Calculations with HSE03 in VASP 6.6.1 search 9 films with (010) faces for an ionisation energy of 6.864 eV, within 0.100 eV. One candidate is calculated at a time. Structure relaxation was done earlier, with PBE.

The band gap of every candidate is known from earlier calculations. It is listed in the following table.

```
candidate        crystal structure              film  band gap (eV)
SiGeN2O(010)                    Cm             9.0 Å            2.8
Sb4Te3Se3(010)                C2/m             8.3 Å            1.5
TiGeO4(010)                   Cmmm            16.3 Å            2.3
SiGe(010)                     Imm2  17.8 Å, H-capped            1.3
ZnSnAsP(010)                    Cc            12.3 Å            1.0
AlAgSeS(010)                    Cc             4.2 Å            3.5
TeO2(010)               P2_12_12_1             5.1 Å            4.0
ZrTiO4(010)               P2_12_12            12.8 Å            4.0
Sc2GeTe3Se(010)               Imm2             8.8 Å            1.0
```

The search was guided by earlier results for films with (010) faces. In these, the ionisation energy is mostly higher where the band gap is larger.

The search begins with TiGeO4(010), which gives 8.577 eV.

The result is too high. The next crystal, Sc2GeTe3Se(010), has a smaller band gap of 1.0 eV. It yields 4.847 eV.

A straight line through the two latest results points to a band gap near 1.7 eV. Sb4Te3Se3(010) has a band gap of 1.5 eV, the closest among those left. The result is 5.396 eV.

Of the values computed in three runs, the one for Sb4Te3Se3(010) (5.396 eV) came closest. By those results and the search rule, the wanted crystal should have a band gap between 1.5 eV and 2.3 eV. No untried candidate falls there, so the search ends without a result.